## Finding a match for a given surface energy in films with (11-20) faces

There are 11 films with (11-20) faces. We need one with a surface energy of 0.30 J/m² within 0.06 J/m². Each candidate is run separately with PBEsol in VASP 6.6.1. The table lists the mean nearest-neighbour distance for each candidate, from earlier calculations.

| candidate | crystal structure | film | mean nearest-neighbour distance (Å) |
|---|---|---|---|
| NbSiC2(11-20) | R3m | 9.6 Å | 1.9071 |
| Hf2CoAuSn2(11-20) | R3m | 4.4 Å | 2.4986 |
| MgZnHgTe3(11-20) | P3m1 | 6.7 Å | 2.6822 |
| Al3CuAg(11-20) | P3m1 | 8.4 Å | 2.5244 |
| AlBN2(11-20) | R3m | 4.3 Å | 1.5738 |
| HfTaCN(11-20) | R3m | 6.3 Å | 2.1052 |
| Na6BiSb(11-20) | P-6m2 | 13.4 Å | 3.0813 |
| MgTe(11-20) | wurtzite | 13.7 Å | 2.7525 |
| GaInP2(11-20) | P3m1 | 4.0 Å | 2.3387 |
| SrMg2CO(11-20) | P3m1 | 7.5 Å | 2.1496 |
| Ga3In2As5(11-20) | R3m | 6.2 Å | 2.4991 |

The choice follows a trend seen in earlier results. For films with (11-20) faces, those with a larger mean nearest-neighbour distance mostly have a lower surface energy.

We start with Ga3In2As5(11-20). Result: 0.62 J/m². Above target. Next candidate: MgZnHgTe3(11-20), whose mean nearest-neighbour distance is larger at 2.6822 Å. Result: 0.28 J/m². This is the crystal in question, and the search is done.